We wanted to find the biaxial strain in the (001) plane at which the maximum zone-centre phonon frequency without LO shift of FeNi (P4/mmm) came to 507.06 cm⁻¹, within 1.00 cm⁻¹, and answered this with EAM calculations in LAMMPS. The available settings were -1, 0, +1 and +2 %, and no calculations were made between or beyond them.

A first run was made at +2 %. It gave 523.25 cm⁻¹. With the first run at the end of the available range and its result too high, every remaining candidate lay on one side. We took 0 % next and obtained 511.62 cm⁻¹. Treating the last two results as lying on a straight line gave an estimate of about -0.8 %, so the next run was made at -1 %, yielding 504.49 cm⁻¹. No setting met the target. The results for -1 % and 0 %, two neighbouring settings, bracketed 507.06 cm⁻¹, but both lay outside the tolerance. The nearest was -1 % at 504.49 cm⁻¹, and linear interpolation between them put the target at roughly -0.6 %.